Matching of a target Young's modulus within a set of crystals of three elements

The task is to identify which of 14 crystals of three elements has a Young's modulus of 88 GPa within 10 GPa. Candidates are calculated one after another with MACE-MPA-0, using MACE 0.3.16.

Earlier calculations provide the volume per atom of every candidate, as summarised in the table below.

```
candidate,structure,volume per atom (Å³)
InCu3S3,R-3,18.1
Sb3As5Te6,Pm,28.8
NiP4C3,I-42m,11.4
Co4NiSi10,C2/m,13.0
Ti3NbO8,Cm,12.8
NbCo6Mo,P-6m2,11.9
NbAl5Pt2,I4/mmm,15.2
Fe5Co3Pt2,P4/mmm,12.7
Ta2W3N5,Cm,10.3
Cs2HfI6,Fm-3m,48.3
Ta3WC4,Pm-3m,11.0
CoAgSn2,Pmn2_1,20.1
Ni4SiGe3,I4mm,12.8
CoNiSn4,P4/mmm,20.2
```

For crystals of three elements, a larger volume per atom has been found in earlier results to go mostly with a lower Young's modulus, and the selection was guided accordingly.

The search is started with NbCo6Mo, which gives 279 GPa.

This result is too high, so a crystal with a larger volume per atom is taken next: Sb3As5Te6, with a volume per atom of 28.8 Å³. It gives 44 GPa.

A crystal with a smaller volume per atom is required because the result lies below the target. CoNiSn4, with a volume per atom of 20.2 Å³, is calculated next and gives 88 GPa.

This is within the tolerance of the target, 88 GPa, and this crystal is therefore identified as the one sought. The search ended after three runs.